Question: which of 10 crystals of four elements reaches a band gap of 0.271 eV, within 0.060 eV? I compute candidates one by one using AM05 in VASP 6.6.1. For each candidate, the mean nearest-neighbour distance is already known from earlier calculations:

\begin{tabular}{lr}
\hline
candidate & mean nearest-neighbour distance (Å) \\
\hline
TiSn3Se2S6 (Cm) & 2.504 \\
TaNb2WP4 (Amm2) & 2.479 \\
LiZr2AsO6 (P4/mmm) & 2.183 \\
RbYCdN2 (P-4m2) & 2.474 \\
LaYAl2O6 (Imm2) & 1.980 \\
TaWMo2Si8 (I-4m2) & 2.612 \\
LiZr2SbO6 (P4/mmm) & 2.199 \\
TaNbGaCo3 (P-6m2) & 2.465 \\
CoPd3Te2Se2 (P3m1) & 2.605 \\
TaVCN (R3m) & 2.098 \\
\hline
\end{tabular}

I rely on a trend from earlier results for crystals of four elements: those whose mean nearest-neighbour distance is larger mostly have a band gap that is smaller.

The search begins with TaWMo2Si8, with a band gap of 0.000 eV.

That is too low, so I turn to a crystal with a smaller mean nearest-neighbour distance: CoPd3Te2Se2, at 2.605 Å. It gives 0.000 eV.

The result is below the target. Next is TiSn3Se2S6, whose mean nearest-neighbour distance is smaller at 2.504 Å. It gives 0.239 eV.

This crystal meets the target, which ends the search after three runs.